The strain along [110] under uniaxial stress is varied for AlN (rock salt). The aim is a minimum direct gap of 6.532 eV, with a tolerance of 0.006 eV. GPAW computes each run with rSCAN. The available settings are -3, -2, -1 and 0 %. No others can be used.

The first run is at 0 %. It gives 6.484 eV. An extreme setting was tried first. The value there is too low. Only one direction is left open. Setting -2 % is run next. It yields 6.577 eV.

Draw a straight line through the last two points. It meets the target near -1.0 %. At -1 %, the closest setting, we get 6.535 eV. This is within the tolerance. The search ends.